Among 10 crystals of three elements, I wanted one with a longitudinal speed of sound of 7.68 km/s, to within 0.20 km/s. The longitudinal speed of sound was calculated with PBE in the unnamed plane-wave code for one candidate at a time.

I had the mean atomic mass for every candidate beforehand. Here it is:

\begin{tabular}{lrr}
\hline
candidate & structure & mean atomic mass (u) \\
\hline
Mg3CdO4 & P2/m & 31.2 \\
HfPbO3 & P4/mbm & 86.7 \\
WSiGe & Pmmn & 94.9 \\
BaSr3Si8 & R32 & 52.1 \\
BaSc4Si3 & P4/mmm & 50.2 \\
InCu7O4 & C2/m & 52.0 \\
Al2AsP & R3m & 40.0 \\
Ti3GeO8 & P2/m & 28.7 \\
Sn4AsP3 & Pm-3m & 80.3 \\
TiNb3N4 & Imm2 & 47.8 \\
\hline
\end{tabular}

The choice follows a trend seen earlier among crystals of three elements, where a higher mean atomic mass mostly goes with a lower longitudinal speed of sound.

The first candidate is TiNb3N4, and its longitudinal speed of sound comes out as 8.61 km/s.

Since the result is above the target, I picked BaSr3Si8, with a higher mean atomic mass of 52.1 u. Its result is 5.27 km/s.

Drawing a straight line through the last two results points to a mean atomic mass near 49.0 u. I ran BaSc4Si3, with 50.2 u, and got 5.59 km/s.

After three runs, the search ends without a match. Going by the results so far and the rule I used to pick candidates, the crystal I am after should have a mean atomic mass between 47.8 u and 50.2 u, but none of the untried candidates falls in that range. The closest I got was TiNb3N4, at 8.61 km/s.